To find a shear modulus of 23.10 GPa within 2.00 GPa among 9 crystals of space group I4mm that contain oxygen, the candidates are calculated one by one with MACE-MPA-0+D3(BJ) in MACE 0.3.16.

The following table reports the formation energy of each candidate from earlier calculations.

```
candidate    formation energy (eV/atom)
Sr3HfGeO7                       -3.0548
Ac4BrCl3O4                      -3.3405
La3YI4O4                        -3.0942
ScBiSeO2                        -2.0967
Na2InAgO2                       -0.9413
BaLaGaO4                        -2.8862
Y4Cu4SeS3O4                     -2.1137
ZnSn7O8                         -1.4649
Ti2SnPbO6                       -2.5129
```

For crystals of space group I4mm that contain oxygen, earlier results indicate that the formation energy and the shear modulus mostly move in opposite directions: a higher formation energy tends to accompany a smaller value of shear modulus. The choice of candidates follows this. The calculation for BaLaGaO4, taken first, yields 58.85 GPa. Because the result is too high, ScBiSeO2 is calculated next. Its formation energy of -2.0967 eV/atom is higher, and it yields 19.14 GPa. The last two results, joined by a straight line, point to a formation energy of about -2.1754 eV/atom. Y4Cu4SeS3O4, with -2.1137 eV/atom, is the closest remaining candidate and gives 36.25 GPa. Taken together with the rule that guided the search, the results so far place the formation energy of the wanted crystal between -2.1137 eV/atom and -2.0967 eV/atom. None of the untried candidates has a formation energy in that interval, so the search ends here after three runs. The closest result was that of ScBiSeO2, at 19.14 GPa.